Search over 10 crystals of four elements for a formation energy of -0.93 eV/atom, within 0.08 eV/atom. Method: LDA. Program: Quantum ESPRESSO 7.5. One candidate per run.

The volume per atom of each candidate is known from earlier calculations. The table lists them.

| candidate | structure | volume per atom (Å³) |
|---|---|---|
| Ga3SbAsP | Imm2 | 22.9 |
| HfNbCN | P4/mmm | 11.0 |
| Ba2Mg4SbAs3 | Cm | 26.9 |
| Al5BPN5 | P3m1 | 10.6 |
| V2ZnCdO7 | C2 | 12.4 |
| ScZrNi4Si4 | Cmmm | 13.1 |
| TiNbCN | P4/mmm | 10.0 |
| Sr2HfTiO6 | P4mm | 12.6 |
| Al2GaSbAs2 | P3m1 | 24.2 |
| AgAu3PtIr | P4mm | 15.7 |

The choice follows a trend seen in earlier results for crystals of four elements. There, a larger volume per atom mostly means a higher formation energy.

1. First candidate: V2ZnCdO7, with -2.24 eV/atom.
2. Too low, so the search moves to a larger volume per atom. Ga3SbAsP has 22.9 Å³ and gives -0.23 eV/atom.
3. Too high, so the search moves to a smaller volume per atom. ScZrNi4Si4 has 13.1 Å³ and gives -0.89 eV/atom.

This crystal meets the target. Done.